# A prescribed lattice parameter b for Y2Al2SiGe (Amm2) and the pressure required to reach it

The aim is to find the pressure that brings the lattice parameter b of Y2Al2SiGe (Amm2) to 3.855 Å, within 0.008 Å. This is done by a sequence of calculations with PBEsol in CP2K. The settings open to calculation are restricted to 0, 4, 8 and 16 GPa.

At 8 GPa, the first run yields 3.930 Å.

Because the current result is too high and pressure usually shortens the lattice parameters, the search proceeds to 16 GPa. The value found there is 3.858 Å.

Since this falls within the tolerance, the search is complete, two runs having been made.